This section looks for the share of Pb replaced by Sn at which the mean nearest-neighbour distance of PbS (rock salt) is 2.9604 Å, within 0.0040 Å. All runs use SevenNet-l3i5 in SevenNet 0.13.0. Calculations can be carried out only at the following settings: 0, 25, 50, 75 and 100 %.

The first run, at 100 %, gives 2.9224 Å. Because the opening run used the extreme setting and fell short of the target, the remaining options all lie on one side of it. Next in line is 75 %, with a result of 2.9412 Å. From a linear estimate through the last two runs, the target lies near 49 %. The run at 50 %, the closest available, gives 2.9609 Å. This meets the target of 2.9604 Å within the tolerance, and no further runs are needed after three runs.

Listed in the following table are all runs, in the order they were made.

| share replaced (%) | mean nearest-neighbour distance (Å) |
|---|---|
| 100 | 2.9224 |
| 75 | 2.9412 |
| 50 | 2.9609 |